**Matching a required shear modulus within a set of crystals of three elements**

Among 10 crystals of three elements, a crystal with a shear modulus of 90 GPa (tolerance 3 GPa) was sought. Each candidate was calculated in turn with PET-OMat-S in UPET 0.3.1. Earlier calculations had given the following values of mean nearest-neighbour distance for the candidates.

| candidate | structure | mean nearest-neighbour distance (Å) |
|---|---|---|
| MgCd2Te3 | P3m1 | 2.8441 |
| CoNi3B4 | Pm | 1.9583 |
| Co3Ge2Se2 | R-3m | 2.3784 |
| HfNb3O8 | C2/m | 2.0652 |
| LiErTa | P6_3/mmc | 2.8042 |
| TiCrN | Cmmm | 1.9784 |
| NiCu5Sn2 | Amm2 | 2.6059 |
| MnFe3Pd4 | I4/mmm | 2.6936 |
| RuWO5 | Pmma | 1.9180 |
| Zr2PC | P-3m1 | 2.4425 |

For crystals of three elements, earlier results indicated that the shear modulus was mostly lower where the mean nearest-neighbour distance was larger. The search made use of this.

The initial candidate, NiCu5Sn2, yielded a shear modulus of 42 GPa.

Since the value fell short of the target, HfNb3O8 was chosen for its smaller mean nearest-neighbour distance of 2.0652 Å. The result was 83 GPa.

A straight line through the last two results put the target at a mean nearest-neighbour distance of about 1.9729 Å. Of the remaining candidates, TiCrN came nearest (1.9784 Å) and gave 91 GPa.

The requirement was met, and no further crystals were examined.